Picking one of the crystals of three elements by its effective hole mass

The task is to pick out, from 14 crystals of three elements, a crystal whose effective hole mass is 2.123 mₑ within 0.100 mₑ. Each candidate is calculated in turn with LAK, using VASP. The relaxation of the structures was done separately, with r2SCAN, before these calculations. Here is the band gap of each candidate, as known from earlier calculations:

```
candidate         band gap (eV)
MnSe2O6 (P2_1/c)            2.0
Nb8Ag2O21 (C2/m)            2.1
GaInP2 (Pmn2_1)             2.0
Cd7HgSe8 (P3m1)             0.9
GeSnO4 (P312)               3.2
GaAlAs2 (Cm)                1.8
Sc4InN5 (R-3m)              1.1
La3AlO6 (Amm2)              3.6
Zn2CdO3 (Cmc2_1)            0.9
Cd4CCl4 (I4/mmm)            1.2
ZrTi3O8 (Immm)              2.5
MgZn4O5 (I-4m2)             1.8
Si6GeC5 (P31m)              2.2
HfTi3O8 (Pmmm)              2.3
```

For crystals of three elements, earlier results suggest that the band gap and the effective hole mass mostly rise together: a larger band gap tends to mean a larger effective hole mass. I chose the candidates with this in mind. Starting with GaInP2, the result was 0.263 mₑ. The result lies below the target. The next candidate was GeSnO4, with a larger band gap of 3.2 eV, and it gave 3.155 mₑ. From the two latest results, a straight line suggests a band gap of roughly 2.8 eV. Among the remaining candidates, ZrTi3O8 is closest with 2.5 eV. Its result was 2.169 mₑ. That matches the target of 2.123 mₑ within the tolerance, so this is the crystal I was looking for. It took three runs to find it.